### Finding the pressure that gives HfTiIr2Si4 (Pm) a target lattice parameter c

Using PBEsol as run in VASP, calculations are performed for HfTiIr2Si4 (Pm) at several values of the pressure until its lattice parameter c lies within 0.0040 Å of 6.3745 Å. Only the settings 0, 1.5, 3, 4.5 and 6 GPa are available for the runs.

The search begins at 0 GPa, where the result is 6.4149 Å. Pressure usually shortens the lattice parameters, as is known from physics. With the current value too high, this fixes the side on which the next setting lies, and 1.5 GPa was therefore run. Its result was 6.3946 Å. Drawing a straight line through the last two runs places the target near 3.0 GPa. The closest setting that can be used is 3 GPa, and there the result is 6.3735 Å. With this result the target of 6.3745 Å is met within the tolerance, and the search ends.

The table below lists all of the runs described above, in the order in which they were carried out.

| pressure (GPa) | c (Å) |
|---|---|
| 0 | 6.4149 |
| 1.5 | 6.3946 |
| 3 | 6.3735 |